# A survey of crystals of space group R3m that contain arsenic for a chosen band gap

The question here is which of 8 crystals of space group R3m that contain arsenic has a band gap of 1.0 eV, within 0.1 eV, with the band gap calculated for one candidate at a time at the r2SCAN level in GPAW. The structures had been optimised beforehand with PBEsol, a different method from that of the present calculations.

Each candidate's mean atomic mass, known from the outset, is collected in the table that follows.

```
candidate   mean atomic mass (u)
K2Li2AsBr                     41
AlIn3Sb3As                   101
Rb2Li2AsBr                    57
In2SbAs                      107
Ca3AsPO8                      27
HgBiAs                       161
HgSbAs                       132
AlInAs2                       73
```

Among crystals of space group R3m that contain arsenic, earlier results indicate that a higher mean atomic mass mostly goes together with a smaller band gap, which served as a guide in selecting the next candidate.

Calculated first, HgBiAs has a band gap of 0.0 eV.

The value lies below the target, which points to a candidate whose mean atomic mass is lower. For HgSbAs, with 132 u, the result is 0.0 eV.

Because the last value is too low, In2SbAs is chosen next for its lower mean atomic mass of 107 u, yielding 0.0 eV.

As the result falls short of the target, the search turns to a crystal with a lower mean atomic mass, namely AlInAs2 (73 u), and obtains 1.1 eV.

This crystal is therefore the one that was sought, and the search ended there.